Finding the share of Al replaced by Ge that gives AlNi (CsCl type) a target lattice parameter a

For AlNi (CsCl type), which share of Al replaced by Ge brings the lattice parameter a to 2.8684 Å, within 0.0020 Å? Each trial is an r2SCAN calculation in the unnamed code. The available settings are 0, 25, 75 and 100 %. There are no runs at any other setting.

At 0 %, the result is 2.8633 Å. Too low at an extreme setting means the search can only move one way. The next run uses 25 % and returns 2.8682 Å. That is within the tolerance, so the search stops here.